### The biaxial strain in the (110) plane at which LaAs (rock salt) reaches a target density

For LaAs (rock salt), we search for the biaxial strain in the (110) plane that brings the density to 6.02 g/cm³. A result within 0.01 g/cm³ counts as a match. The method is PBE, and the program is VASP. Only the following settings are possible for the runs: -1.5, -1, -0.5 and 0 %.

We begin with a run at -1.5 %. It gives 6.10 g/cm³. It is known that stretching a crystal usually lowers its density. The current value is too high, so the next setting was -1 %. This run gave 6.06 g/cm³. From the last two runs, a straight line puts the target near -0.50 %. We use -0.5 %, which is nearest. This gives 6.02 g/cm³. So the target of 6.02 g/cm³ is met within the tolerance. It took three runs.

The next table shows every run in the order it was done.

```
strain (%)  density (g/cm³)
-1.5                   6.10
-1                     6.06
-0.5                   6.02
```